Which of 10 crystals of four elements reaches a formation energy of -0.2399 eV/atom, within 0.0300 eV/atom? We compute candidates one by one using PBEsol in VASP.

Earlier calculations give the mean nearest-neighbour distance for each candidate, listed in the table below.

| candidate | structure | mean nearest-neighbour distance (Å) |
|---|---|---|
| Ta3Nb3PN5 | C2 | 2.20 |
| Al4Ga2As3P3 | Pm | 2.39 |
| Nb2VCN2 | C2 | 2.16 |
| Ca2Si2As3Br3 | Cm | 2.55 |
| TaInSn2O6 | Fm-3m | 2.17 |
| TaNbCN | P-6 | 2.10 |
| Sc2InBN4 | P2/m | 1.76 |
| ZrHf3Ni4Sn4 | P-43m | 2.61 |
| CoNiW2Si2 | R-3m | 2.41 |
| PrScZnAg | P4mm | 2.91 |

Within crystals of four elements, earlier results show that a larger mean nearest-neighbour distance mostly means a higher formation energy. The search relies on this rule for these crystals only.

We start with Ta3Nb3PN5 and get -1.1191 eV/atom.

Since the value is too low, we try ZrHf3Ni4Sn4, which has a larger mean nearest-neighbour distance (2.61 Å). Result: -0.7083 eV/atom.

Below target, so a larger mean nearest-neighbour distance is next: PrScZnAg (2.91 Å) gives -0.2482 eV/atom.

That settles it. This crystal is the one sought, found after three runs.